I am searching 10 single layers that contain tellurium for a density of states near the Fermi level of 0.18 states/eV per atom, within 0.02 states/eV per atom, calculating one candidate at a time with r2SCAN+D3(BJ) in GPAW. Here is the mean nearest-neighbour distance of each candidate, as known from earlier work:

| candidate | mean nearest-neighbour distance (Å) |
|---|---|
| NbWTe2S2 | 2.5226 |
| SnTeS | 2.7223 |
| CuTe | 2.5848 |
| As2TeC2 | 2.0757 |
| Ti2PTe2 | 2.5921 |
| WMoTe4 | 2.7329 |
| PdPtTeS | 2.4564 |
| HfTiTe2Se2 | 2.6560 |
| GeTeSe | 2.6435 |
| HfTe2 | 2.8831 |

I go by a trend among single layers that contain tellurium: a larger mean nearest-neighbour distance usually comes with a lower density of states near the Fermi level.

For HfTiTe2Se2, the first candidate, the result is 0.28 states/eV per atom. Too high. I moved to SnTeS, whose mean nearest-neighbour distance is larger (2.7223 Å), and got 0.28 states/eV per atom. The result is above the target, so I picked HfTe2, with a larger mean nearest-neighbour distance of 2.8831 Å. Result: 0.18 states/eV per atom. This is within tolerance, so the search ends here after three runs.